# Finding the pressure that gives MgSe (wurtzite) a chosen density

We ask at which pressure the density of MgSe (wurtzite) reaches 3.54 g/cm³ within 0.02 g/cm³, and answer this with PET-OMat-S calculations in UPET 0.3.1. We compute this quantity only at 0, 1.5, 3, 4.5 and 6 GPa.

Starting at 0 GPa, we obtain a value of 3.18 g/cm³.
Because pressure raises the density and the present value is too low, we choose 1.5 GPa as the next setting. It gives 3.28 g/cm³.
A straight line through the last two runs reaches the target at about 5.4 GPa. The nearest available setting, 6 GPa, gives 3.54 g/cm³.
With this value inside the tolerance around the target of 3.54 g/cm³, the search concludes.